We calculate the volume per atom of C (P6_3/mmc) with rev-vdW-DF2 in Quantum ESPRESSO at several values of the biaxial strain in the (0001) plane, and stop when it reaches 8.93 Å³ within 0.03 Å³. At present the workflow accepts just the settings -1.2, 0, +1.2 and +2.4 %.

The first result is 8.69 Å³, at 0 %. The current value is too low, and stretching a crystal usually gives it more volume. The next run therefore uses +2.4 % and returns 9.15 Å³.

A linear estimate from the last two runs puts the target near +1.3 %. We run the nearest available setting, +1.2 %, and get 8.91 Å³. This is within the tolerance, so the search ends.